This search goes through 11 crystals of space group Pmm2 looking for a volume per atom of 19.43 Å³ (tolerance 0.40 Å³). Each candidate is calculated on its own, using rev-vdW-DF2 in VASP. The candidates with their known mean atomic mass:

```
candidate  mean atomic mass (u)
FeCoTeSe                  80.34
Cr2SeBr2O                 59.79
Cr2PIBr2                  70.28
AlB7P8                    21.90
WMo3S8                    60.68
B5Sb3N8                   33.21
ReMoSn2S8                 64.67
WMo3O8                    49.97
WMo3Se8                   91.95
WMo3Te8                  124.37
Ti2TeCl2O                 51.71
```

Earlier work on crystals of space group Pmm2 suggests a rule of thumb: where the mean atomic mass is higher, the volume per atom is mostly larger too. We follow it here.

1. First candidate: WMo3Se8, with a volume per atom of 20.53 Å³.
2. Too high, so we chose FeCoTeSe, with a lower mean atomic mass of 80.34 u. It gives 19.56 Å³.

So this crystal is the one the search was after. Done after two runs.